At which biaxial strain in the (010) plane does the volume per atom of NaNO2 (Imm2) come to 12.70 Å³? The answer is found by calculations with r2SCAN in VASP. A deviation of up to 0.02 Å³ is accepted. Only the settings -1, -0.5, 0, +0.5 and +1 % are available for runs.

Run one uses 0 %. It yields 12.79 Å³.

The current value is too high. It is known that stretching a crystal usually gives it more volume. The search therefore moves to -0.5 %, which gives 12.69 Å³. This value lies within the tolerance. The search is complete after two runs.